### Finding a wanted density among crystals of space group I4/mcm

Which of 8 crystals of space group I4/mcm has a density of 5.821 g/cm³, within 0.300 g/cm³? The density is calculated one candidate at a time with LDA in the unnamed plane-wave code.

Known values of the mean atomic mass for all candidates:

| candidate | mean atomic mass (u) |
|---|---|
| MgO2 | 18.8 |
| VN2 | 26.3 |
| Ta2Be | 123.6 |
| Zr2Ir | 124.9 |
| Hf2Si | 128.4 |
| Ta2Si | 130.0 |
| Na2Au | 81.0 |
| CoSn2 | 98.8 |

Among crystals of space group I4/mcm, earlier results link a higher mean atomic mass to a higher density in most cases. We use this to choose. A first calculation on Ta2Be gives 14.591 g/cm³. The value is above the target, so we pick a lower mean atomic mass. VN2 has 26.3 u and gives 6.023 g/cm³. This is the crystal sought. The search ends after two runs.